## Picking a crystal from the sheets that contain cadmium by its minimum direct gap

Target: a minimum direct gap of 2.64 eV, within 0.05 eV, among 8 sheets that contain cadmium. Calculations are PBE+D3(BJ) in the unnamed plane-wave code, one candidate per run.

I collected the mean nearest-neighbour distance of the candidates from earlier calculations:

| candidate | form | mean nearest-neighbour distance (Å) |
|---|---|---|
| CdBr2 | single layer | 2.799 |
| CdCl2 | 4 layers | 2.653 |
| CaCdI4 | single layer | 3.041 |
| ZnCd3Se4 | 2 layers | 2.623 |
| CaCdBr4 | 3 layers | 2.824 |
| MgCdI4 | 4 layers | 2.937 |
| CdMoTeO6 | single layer | 1.874 |
| MgCdCl4 | 3 layers | 2.543 |

Among sheets that contain cadmium, a larger mean nearest-neighbour distance has mostly gone with a smaller minimum direct gap in earlier results, so I let that guide the choice.

I started with MgCdCl4 and got 4.04 eV. To bring the value down I chose CaCdI4, whose mean nearest-neighbour distance of 3.041 Å is larger. Its result is 2.61 eV. This is within tolerance, so the search ends here after two runs.